Target: a volume per atom of 20.8 Å³ for LiGaO2 (Pna2_1), within 0.5 Å³, set by share of O replaced by S. Runs use SevenNet-0 in SevenNet 0.13.0. The accessible settings are limited to 0, 25, 75 and 100 %.

At 0 %, the first result is 11.2 Å³. Since the first run, at an extreme setting, came out too low, only the settings on one side remain. Setting 25 % follows and gives 13.2 Å³. Right direction, too short a step. The next run, further on at 100 %, gives 20.6 Å³. The result is within the tolerance, so the search stops here, after three runs.